**The estimated Vickers hardness of crystals that contain antimony and a search for a target value**

This part looks for a crystal among 12 crystals that contain antimony whose estimated Vickers hardness is 3.35 GPa, with a tolerance of 0.06 GPa. Candidates are calculated one after the other with PET-OMat-S, using UPET 0.3.1. The table below lists the formation energy of each candidate, taken from earlier calculations.

| candidate | formation energy (eV/atom) |
|---|---|
| AlGaIn2Sb3As (Cm) | -0.162 |
| Ga2In2Sb3As (Cm) | -0.151 |
| In5SbAs4 (I-4m2) | -0.200 |
| Ga6Sb3As2P (Pm) | -0.208 |
| In2BSb2As (I-4m2) | 0.182 |
| AlBSbP (Pmm2) | 0.093 |
| In2BSbAs2 (Imm2) | 0.030 |
| Ga5Sb4P (R3m) | -0.151 |
| Al3Ga3Sb4As2 (Cm) | -0.216 |
| GaAlSb2 (P2/m) | -0.040 |
| Ga4SbAs3 (P-43m) | -0.261 |
| Ga6Sb3As2P (P3m1) | -0.204 |

For crystals that contain antimony, previous calculations suggest that a higher formation energy usually goes together with a smaller value of the estimated Vickers hardness. The search made use of this trend.

1. The search starts with Ga6Sb3As2P (Pm), which gives 4.92 GPa.
2. The value is too high. The next choice is therefore AlBSbP, which has a higher formation energy of 0.093 eV/atom, and its result is 3.39 GPa.

This matches the target of 3.35 GPa within the tolerance, so the search among the crystals ends here.